Setting the lattice parameter a of AlRh (CsCl type) by varying the share of Al replaced by Mo

We search for the share of Al replaced by Mo at which the lattice parameter a of AlRh (CsCl type) equals 3.03 Å within 0.01 Å, using PBE in VASP. Runs can only be done at 0, 6.25, 12.5 and 25 %. Nothing in between is available.

A first run at 6.25 % gives a value of 3.01 Å.

This is too low, and a single run does not show which way to go. A second run at 12.5 % gives 3.03 Å. This lies within the tolerance, and the search ends.